Using revPBE+D3(BJ) in CP2K, I searched 12 crystals that contain oxygen for a bulk modulus of 46.28 GPa, within 8.00 GPa, one calculation at a time. I started from earlier calculations, which provide the volume per atom of every candidate, as listed below.

```
candidate  structure  volume per atom (Å³)
BaCa2PbO      P4/mmm                 26.62
MgO        rock salt                  9.42
Mg2GeSnO6         R3                 10.74
AlInO3           R32                 10.72
SiO2          rutile                  7.82
SiGeSn2O8       P2/m                 10.55
AgIO4          I-42m                 16.64
MgCdO2        P4/mmm                 11.80
Ba2CaPbO      P4/mmm                 30.20
SiO2        I4_1/amd                  8.58
ZnO         wurtzite                 12.18
CdO         wurtzite                 16.79
```

In earlier results for crystals that contain oxygen, a larger volume per atom is mostly paired with a lower bulk modulus. I used that pattern to decide which candidate to try.

I began with Mg2GeSnO6 and got 151.23 GPa. Since the value is too high, I chose CdO, with a volume per atom of 16.79 Å³, which is larger. The result is 92.15 GPa. The value is too high, so the next candidate has a larger volume per atom: BaCa2PbO, at 26.62 Å³, giving 45.45 GPa. So this is the crystal the search was meant to find.